This memo describes a search for the biaxial strain in the (010) plane at which Cd4P6ICl (C2) has a density of 4.788 g/cm³, within 0.009 g/cm³. Each run is a calculation with r2SCAN in VASP. Only the settings -1.6, -0.8, 0, +0.8 and +1.6 % can be used for the calculations.

Starting at 0 %, the calculation gives 4.705 g/cm³. So far the result is too low. It is known that stretching a crystal usually lowers its density, and this points to -1.6 % as the next setting. That run gives 4.790 g/cm³. This is within the tolerance, so the search ends here after two runs.